At which pressure does the band gap of W3MoO12 (Cm) come to 2.762 eV, within 0.005 eV? I tried to answer this with HSE06@PBE calculations in GPAW 26.7.0. The geometries were relaxed beforehand, using r2SCAN. I could only run the calculations at 0, 2.5, 5 and 10 GPa, so the answer has to come from those settings.

I started at 0 GPa and got 2.795 eV.
At the edge of the available range, the first setting gives a value above the target. The search is thus restricted to one side. Setting 2.5 GPa is tried next and yields 2.760 eV.
This falls within the tolerance, and I stopped there.
If I interpolate between my runs, the value should be exactly 2.762 eV near 2.36 GPa.